# Biaxial strain in the (001) plane and the minimum direct gap of Ba2ZrSnO6 (Fm-3m)

For Ba2ZrSnO6 (Fm-3m), we look for the biaxial strain in the (001) plane at which the minimum direct gap equals 3.51 eV within a tolerance of 0.02 eV. The answer is found by running RPBE calculations in SIESTA at several settings. Structural relaxation was done in a separate, earlier step with PBE, and the values here were computed on the resulting structures. Calculations in this data set can be run only at -1, 0, +1 and +2 %, and no intermediate settings are available.

The first run, at 0 %, gives 3.67 eV. The value is above the target. Since one run alone does not tell in which direction to go, a second one follows at +2 %, giving 3.37 eV. A straight line through the last two runs reaches the target at about +1.1 %. The nearest available setting is +1 %, and the run there gives 3.51 eV. That result lies close enough to the target of 3.51 eV, and no further runs were needed.